Problem: which of the 13 crystals that contain arsenic has a minimum direct gap of 1.34 eV, to within 0.10 eV? The minimum direct gap is calculated with PBEsol in VASP 6.6.1, one candidate at a time.

The following table lists the volume per atom for each candidate, taken from earlier calculations.

| candidate | volume per atom (Å³) |
|---|---|
| K2NaGaAs2 (Ibam) | 26.99 |
| Al4GaAs2P3 (R3m) | 21.37 |
| Al2GaIn2As5 (Imm2) | 24.83 |
| VPb2AsO6 (Amm2) | 15.37 |
| Tl2SnAs2S6 (P-3) | 24.88 |
| KAsF6 (R-3) | 14.26 |
| KAs4ClO6 (P6/mmm) | 17.82 |
| ZnBeSi2As4 (I-42m) | 19.99 |
| Al4As3P (Amm2) | 22.28 |
| Al2In2Sb3As (Pmm2) | 30.13 |
| Ga3AsP2 (P3m1) | 20.91 |
| Al3InSbAs3 (Cm) | 25.65 |
| As2O3 (Pccn) | 15.48 |

Earlier results for crystals that contain arsenic show that those with a larger volume per atom mostly have a smaller minimum direct gap. This guides the choice.

The first candidate is Al2GaIn2As5. Its minimum direct gap comes out at 0.51 eV.

Below target, so the next candidate has a smaller volume per atom. This is Al4As3P, at 22.28 Å³, giving 1.29 eV.

That matches the target within the tolerance, and the search is complete after two runs.